**Target volume per atom for NiCuRu (Imm2): scan of pressure**

The volume per atom of NiCuRu (Imm2) is to reach 11.16 Å³ within 0.02 Å³. The pressure needed is found by calculations with LDA in VASP. Runs are possible only at 0, 2.5, 5, 7.5 and 10 GPa.

At 0 GPa the value is 11.48 Å³. As pressure lowers the volume per atom, a value that is too high points to 5 GPa. That run gives 11.27 Å³. By a straight line through the last two runs, the target lies at about 7.6 GPa. Run at 7.5 GPa, the nearest available: 11.17 Å³. That matches 11.16 Å³ within tolerance, and the search stops here, after three runs.